The goal is a mean nearest-neighbour distance of 2.6526 Å for CdHgTeS (Pmm2), within 0.0008 Å. We vary the biaxial strain in the (001) plane and calculate each setting with PET-MAD-S 1.6 in UPET. The workflow accepts only -1, 0, +1 and +2 % as settings, so the answer has to come from this list.

We begin with 0 %, which gives 2.6492 Å. With the value too low, we turn to +1 %, because stretching a crystal usually moves its atoms apart. This run gives 2.6530 Å. This lies within the tolerance, so the search stops here after two runs.